The task is to determine at which biaxial strain in the (001) plane the density of ZnIn2Te4 (I-4) comes to 5.716 g/cm³ within 0.009 g/cm³. Each run is a PBE+D3 calculation in CP2K 2026.2. Runs are available only at -1.6, -0.8, 0, +0.8 and +1.6 %, and no intermediate settings may be used.

A first calculation at +1.6 % yields 5.583 g/cm³.

So far the value is too low. Since stretching a crystal usually lowers its density, the next setting should lie on the side that corrects this, and we therefore try 0 %, which gives 5.666 g/cm³.

The straight line through the two latest runs meets the target at about -0.96 %. Taking the nearest available setting, -0.8 %, we find 5.710 g/cm³.

That is close enough to 5.716 g/cm³ to meet the tolerance, and the search is therefore finished.